**Selecting among crystals of four elements by effective hole mass**

The aim is to identify one of 13 crystals of four elements with an effective hole mass of 0.63 mₑ, accurate to 0.09 mₑ, and PBEsol calculations in VASP are carried out candidate by candidate. Earlier calculations provide the minimum direct gap for every candidate, as summarised below.

```
candidate	structure	minimum direct gap (eV)
NaLaZr2O6	I-42m	3.8
MgAlGaO4	Imma	3.9
TaInN2O	C2/m	0.7
Ga3In2B3N8	Pm	0.4
Be3HgSe2S2	P3m1	1.4
Al3GaSbAs3	Ima2	0.5
Hf4Zn3SnO12	Im-3	3.7
Zn3Cd3SeS5	Cm	1.2
HfSiGe2O8	P2/m	1.8
Ge2BiSbS5	Cm	0.3
YTaSi2O8	I-4m2	3.6
La2Lu2N3F3	Pm	2.0
AlGaIn6N8	P3m1	0.3
```

Earlier results for crystals of four elements show that those with a larger minimum direct gap mostly have a larger effective hole mass, and this trend guided the choice of candidates.

Beginning with Al3GaSbAs3, one obtains an effective hole mass of 0.18 mₑ.

Too low a result leads next to Zn3Cd3SeS5, whose minimum direct gap of 1.2 eV is larger, and the calculation gives 0.33 mₑ.

Since the target is undershot, the next candidate is Be3HgSe2S2, whose minimum direct gap is larger at 1.4 eV, and it returns 0.64 mₑ.

This crystal is therefore the one that was sought, and the search ended there.